## Search among crystals that contain carbon for a crystal with the wanted minimum direct gap

Among 10 crystals that contain carbon, we look for one whose minimum direct gap equals 1.348 eV, within 0.200 eV, calculating one candidate after another with HSE06 in VASP. Before these calculations, we relax all crystal structures with PBE.

The mean atomic mass of each candidate is already known and appears in the table below.

```
candidate,structure,mean atomic mass (u)
GeSiC2,R3m,31.18
Si3Pb2C5,P3m1,55.87
Si2PbC3,Imm2,49.90
MgCO3,Pnma,16.86
ZrSiC2,P6_3mc,35.83
SiGe7Sn2C10,C2,44.70
K2PdC2,P-3m1,41.73
SiC,zinc blende,20.05
SiGeSn3C3,R3m,61.61
ZrSi5C6,P3m1,25.31
```

Among crystals that contain carbon, a higher mean atomic mass mostly goes with a smaller minimum direct gap, according to earlier results. The search uses this to choose among the candidates.

The first candidate is MgCO3, with a minimum direct gap of 6.643 eV. This is too high, so the next candidate has a higher mean atomic mass: Si3Pb2C5, at 55.87 u. It gives 0.989 eV. A straight line through the last two results puts the target at a mean atomic mass of about 53.39 u. Of the remaining candidates, Si2PbC3 comes nearest (49.90 u) and gives 1.538 eV. That identifies the crystal in question, which ends the search after three runs.